Calculations with PBE in CP2K 2026.2 are used to find which of 8 point defects in crystals that contain nitrogen reaches a change in volume per atom of 2.6 %, within 0.2 %. We go through the candidates one by one. Earlier calculations provide a useful starting point. The table lists the distance to the site's neighbours of every candidate.

```
candidate  crystal structure                      defect  mean distance to neighbours (Å)
Ga2InN3                P-3m1  Pb-doped, cell of 24 atoms                            2.401
Sc5AlN6                 P2/m                      20% Mg                            2.290
Sc3Al2N5                R-3m                    16.7% Hf                            2.212
Li4IN                   R-3m                      25% Ni                            1.800
HfTi3AlN3              P-3m1                     16.7% O                            2.260
ZrTiN2                  R-3m                    14.3% Pb                            2.457
YGa3N4                  P3m1  Si-doped, cell of 32 atoms                            1.816
In3AsPN                 P3m1   S-doped, cell of 24 atoms                            2.743
```

Earlier results for point defects in crystals that contain nitrogen show that those with a larger distance to the site's neighbours mostly have a larger change in volume per atom. We use this to guide the choice.

We start the search with Sc5AlN6 with 20% Mg and obtain -0.7 %. We are below the target, so the next crystal should have a larger distance to the site's neighbours. ZrTiN2 with 14.3% Pb fits, with 2.457 Å, and gives 3.4 %. Drawing a straight line through the last two results, we expect the target near a distance to the site's neighbours of 2.424 Å. The closest remaining candidate is Pb-doped Ga2InN3 at 2.401 Å, and it gives 2.7 %. This is within the tolerance of the target, so this crystal is the one we were looking for.